Using PBEsol in GPAW 26.7.0, we look for the biaxial strain in the (001) plane that brings the band gap of YTaO4 (I-4m2) to 2.468 eV, within 0.009 eV. Keep in mind that the settings are fixed in advance. Only 0, +0.8, +1.6 and +2.4 % can be used.

As a starting point, we take 0 %. The result is 2.533 eV.

The first run was made at an extreme setting, and the result was above the target. This leaves settings on one side only. We therefore try +0.8 % next and obtain 2.467 eV.

That is close enough to 2.468 eV, and no further runs are needed.

An interpolation between the runs places the exact value of 2.468 eV near +0.788 %.